The biaxial strain in its plane at which ReWSe3S (single layer) reaches the wanted mean nearest-neighbour distance

The question was which biaxial strain in its plane brings the mean nearest-neighbour distance of ReWSe3S (single layer) to 2.447 Å, give or take 0.001 Å. I answered it with PBEsol runs in Quantum ESPRESSO. The calculations can only be done at -1.5, 0, +1.5 and +3 %, so those are the values to pick from.

I started at 0 %. That gave 2.440 Å.

The value is too low. From physics, stretching a crystal usually moves its atoms apart. So the next run uses +3 %. The result is 2.447 Å.

This lies within the tolerance of the target. The search took two runs.